Which of the 13 crystals that contain zinc has a band gap within 0.10 eV of 1.10 eV? I calculated the candidates in turn with r2SCAN, using VASP 6.6.1. The table below gives the formation energy of the candidates, taken from earlier calculations.

| candidate | structure | formation energy (eV/atom) |
|---|---|---|
| ZnBiS | Pnma | −0.3280 |
| K2Zn6O7 | P4_2/mnm | −1.6254 |
| Mg3Zn3Se4S2 | Pmn2_1 | −1.1937 |
| ScZnAu6 | P4/mmm | −0.3263 |
| Zn4SiPb3As8 | C2 | −0.1412 |
| Mg2ZnCdHg2Te6 | Pmn2_1 | −0.5859 |
| BaZnO2 | R-3m | −2.1313 |
| ZnIn2Se4 | I-4 | −0.7534 |
| Mg3ZnCd4Te5Se3 | Pm | −0.8283 |
| Zn3CdSeS3 | Amm2 | −0.8627 |
| Mg2Zn3TeS4 | R3m | −1.0476 |
| Zn6TeSe3S2 | P3m1 | −0.8061 |
| ThLaZn4 | Pmmm | −0.3346 |

The choice of the next candidate is guided by earlier results for crystals that contain zinc, in which a higher formation energy mostly coincided with a smaller band gap.

The calculation for Mg3ZnCd4Te5Se3, the first candidate, gives 1.43 eV. Since the result is above the target, I chose a crystal with a higher formation energy, namely Mg2ZnCdHg2Te6 (−0.5859 eV/atom), which gave 1.05 eV. This crystal is therefore the one that was sought.